Selection among crystals that contain niobium by effective electron mass

Candidates are calculated one after another until one has an effective electron mass of 1.0 mₑ, within 0.1 mₑ. The pool holds 9 crystals that contain niobium. The method is r2SCAN+D3(BJ) in the unnamed code.

The table below lists one value per candidate. That value is the band gap, taken from earlier calculations.

```
candidate,structure,band gap (eV)
Li4TaNb2BiO12,R3,2.5
Nb2SeS3Br4,Cm,1.4
NbBr5,I4/m,1.3
AgNbO3,Fd-3m,1.3
NbSbS4,I-4,0.6
BaSrCa2Nb2O9,P-3m1,3.6
NbBr3O,C2/m,1.6
Na2TaNbO6,R3,4.8
NbReMoS6,Cm,0.6
```

The choice of candidate follows a rule for crystals that contain niobium. In earlier results, a larger band gap mostly came with a larger effective electron mass.

The calculation for NbBr3O comes first. Its effective electron mass is 2.1 mₑ. The target is lower. Hence NbReMoS6 is tried, whose band gap is smaller at 0.6 eV. Its value is 0.8 mₑ. A result that is too low calls for a larger band gap. The candidate NbBr5 has 1.3 eV. It yields 1.0 mₑ. With this result the search is complete after three runs. This crystal is the answer.